# A search among crystals that contain nitrogen for a wanted band gap

Among 11 crystals that contain nitrogen, which one has a band gap of 3.466 eV, within 0.100 eV? To answer this, we calculate the band gap with PBE0@PBE in GPAW, one candidate after another. A prior relaxation with r2SCAN provided the crystal structures.

The mean atomic mass requires no new calculation. The table shows it for every candidate.

```
candidate    structure  mean atomic mass (u)
Ga3AlN4             Cm                 36.52
ZnCd2WN4            Pc                 66.26
AlNO4           P3_121                 17.50
Zr3N4            I-43d                 47.10
Zr7N4O8            P-1                 43.29
Si3Ge3N8          Imm2                 29.59
Sr3BiN           Pm-3m                 97.17
LiNO3             R-3c                 13.79
NaNO2             Imm2                 17.25
AlN        zinc blende                 20.49
Ge3N4           P6_3/m                 39.13
```

Among crystals that contain nitrogen, a higher mean atomic mass mostly goes with a smaller band gap. We use this to guide the search.

First, NaNO2 is calculated. Its band gap is 5.151 eV. Too high. We move to a higher mean atomic mass and select Ge3N4, with 39.13 u. There the value is 4.375 eV. On a linear estimate, the target corresponds to a mean atomic mass of about 64.76 u. The nearest remaining candidate is ZnCd2WN4, with a mean atomic mass of 66.26 u. It yields 3.223 eV. This is too low. The next candidate should have a lower mean atomic mass. We take Zr3N4, with a mean atomic mass of 47.10 u. It gives 3.421 eV. This crystal meets the requirement, and the search ends.